### Selecting from crystals that contain silver by formation energy

Which of 10 crystals that contain silver has a formation energy of -1.33 eV/atom within 0.06 eV/atom? The formation energy is calculated with PBEsol in VASP 6.6.1, one candidate at a time.

From earlier calculations, the candidates have the following mean nearest-neighbour distances.

<table>
<tr><th>candidate</th><th>structure</th><th>mean nearest-neighbour distance (Å)</th></tr>
<tr><td>CuAg2Sn</td><td>Pmmn</td><td>2.83</td></tr>
<tr><td>InAgSn</td><td>I4mm</td><td>2.99</td></tr>
<tr><td>Cu2Ag</td><td>Immm</td><td>2.56</td></tr>
<tr><td>ZnAg2HgAs2S6</td><td>P1</td><td>2.34</td></tr>
<tr><td>ZrAg2PbS4</td><td>C2/m</td><td>2.63</td></tr>
<tr><td>Li3Co2AgO6</td><td>C2/m</td><td>1.91</td></tr>
<tr><td>Li3AgCl4</td><td>R-3m</td><td>2.57</td></tr>
<tr><td>ZnCuAgSiS4</td><td>I-4</td><td>2.23</td></tr>
<tr><td>EuAg4Au</td><td>Cmmm</td><td>2.84</td></tr>
<tr><td>Rb2AgPO4</td><td>P2_1/m</td><td>1.97</td></tr>
</table>

Previous results for crystals that contain silver link a larger mean nearest-neighbour distance mostly to a higher formation energy, and the choice is based on this.

The search begins with CuAg2Sn, with a formation energy of 0.01 eV/atom. A smaller mean nearest-neighbour distance should lower the result, so ZnCuAgSiS4 (2.23 Å) is calculated next, giving -0.53 eV/atom. The value exceeds the target, so Li3Co2AgO6, with a smaller mean nearest-neighbour distance of 1.91 Å, comes next and gives -1.32 eV/atom. It is thus the crystal sought, identified after three runs.